To find which of 8 films with (010) faces that contain antimony has an ionisation energy of 4.948 eV within 0.020 eV, I calculated the candidates one by one with r2SCAN in VASP 6.6.1.

For reference, the candidates and their mean nearest-neighbour distance, known from earlier calculations, are:

```json
[
  {"candidate": "Al5SbAs3P(010)", "crystal structure": "Cm", "film": "4.1 Å", "mean nearest-neighbour distance (Å)": 2.374},
  {"candidate": "Al2InSb3(010)", "crystal structure": "Imm2", "film": "13.5 Å", "mean nearest-neighbour distance (Å)": 2.690},
  {"candidate": "Ge2Sb2Te5(010)", "crystal structure": "Cm", "film": "12.0 Å", "mean nearest-neighbour distance (Å)": 2.776},
  {"candidate": "Ga2In2SbAs3(010)", "crystal structure": "Cm", "film": "10.6 Å", "mean nearest-neighbour distance (Å)": 2.533},
  {"candidate": "AlIn2Sb2As(010)", "crystal structure": "Imm2", "film": "13.2 Å", "mean nearest-neighbour distance (Å)": 2.636},
  {"candidate": "Al2GaSb2As(010)", "crystal structure": "Imm2", "film": "6.4 Å", "mean nearest-neighbour distance (Å)": 2.544},
  {"candidate": "GaIn2Sb2As(010)", "crystal structure": "Imm2", "film": "13.3 Å", "mean nearest-neighbour distance (Å)": 2.635},
  {"candidate": "Al2GaSb3(010)", "crystal structure": "Imm2", "film": "6.5 Å", "mean nearest-neighbour distance (Å)": 2.666}
]
```

For films with (010) faces that contain antimony, earlier calculations show that the ionisation energy mostly falls as the mean nearest-neighbour distance rises: a larger mean nearest-neighbour distance usually comes with a lower ionisation energy. This guided my choice. The first candidate is Al2GaSb3(010), whose ionisation energy comes out as 4.972 eV. To bring the result down, I turned to Al2InSb3(010), which has a larger mean nearest-neighbour distance of 2.690 Å. Its result is 4.945 eV. That is within the tolerance of the target, and I stopped the search at this crystal.